**GaInO3 (R3c): finding the biaxial strain in the (0001) plane that gives a chosen density**

At what biaxial strain in the (0001) plane does the density of GaInO3 (R3c) reach 6.89 g/cm³, within 0.02 g/cm³? Calculations with MACE-MPA-0 in MACE 0.3.16 answer this question. Runs are possible at -3, -1.5, 0, +1.5 and +3 % and at no other setting.

At −3 %, the calculation yields 7.00 g/cm³. The value so far is too high. It is known that stretching a crystal usually lowers its density. The next setting is therefore −1.5 %, on the side this points to. It gives 6.88 g/cm³. The result falls within the tolerance around the target. The search is complete after two runs. The exact target of 6.89 g/cm³ would lie at roughly −1.62 %, by interpolation between the runs.